**Selection of a crystal by band gap from crystals that contain tin**

The aim is to find which of 8 crystals that contain tin has a band gap of 1.304 eV, within 0.070 eV. The band gap is calculated with HSE06+D3(BJ) in the unnamed code, one candidate at a time. All structures had been relaxed with r2SCAN+D3(BJ) before these calculations. For all candidates, the mean atomic mass is known beforehand:

| candidate | structure | mean atomic mass (u) |
|---|---|---|
| Nb2Sn3S10 | C2/m | 57.50 |
| Sn4Se7S | Cm | 88.31 |
| ZrTaSn2Se8 | P2/m | 95.11 |
| Sn2O3 | C2/m | 57.08 |
| SnH20Se2C8Cl4 | P2_1/c | 15.28 |
| Pt2Sn3S10 | C2/m | 71.13 |
| HfSnS4 | P-3m1 | 70.91 |
| SnSe2 | CdI2 type | 92.22 |

The choice is guided by earlier results for crystals that contain tin: where the mean atomic mass is higher, the band gap is mostly smaller.

1. The search begins with HfSnS4, at 1.903 eV.
2. The value is above the target. A candidate with a higher mean atomic mass, SnSe2 at 92.22 u, gives 1.294 eV.

This is within tolerance of the target, 1.304 eV, so this crystal is the one sought. The search took two runs.